## Tuning the lattice parameter a of GaAs (zinc blende) through the share of Ga replaced by In

For GaAs (zinc blende), we look for the share of Ga replaced by In that brings the lattice parameter a to 6.200 Å, allowing a deviation of 0.020 Å, and we do so by running PBE calculations in VASP. We should keep in mind that runs are possible only at 0, 25, 50, 75 and 100 %.

The search opens with a run at 50 %, which gives 5.972 Å.

The value is below the target, but from one run alone we cannot tell in which direction to go. A second run at 100 % gives 6.189 Å. The result therefore lies close enough to the target of 6.200 Å, and we stop after two runs.